**Setting the lattice parameter b of Zr2Hf2Se3S5 (single layer) by adjusting the share of S replaced by Te**

This section determines the share of S replaced by Te for which Zr2Hf2Se3S5 (single layer) attains a lattice parameter b of 13.14 Å, to within 0.03 Å, using PBEsol calculations in VASP 6.6.1. It should be kept in mind that the runs are restricted to the settings 0, 20, 60, 80 and 100 %.

The search begins at 20 %, where the result is 12.79 Å. With the value below the target and only one run available, it is not clear in which direction to proceed, so the setting is tried at 0 % as well. This gives 12.64 Å. The last two runs define a straight line that crosses the target at about 67 %. Of the available settings, 60 % is closest, and it yields 13.04 Å. A straight line through the last two results reaches the target at about 75 %. The nearest available setting is 80 %, which gives 13.12 Å. This is within the tolerance, and the search ends here after four runs.

All runs described in this section appear in the following table, listed in the sequence in which they were made.

```
share replaced (%)	b (Å)
20	12.79
0	12.64
60	13.04
80	13.12
```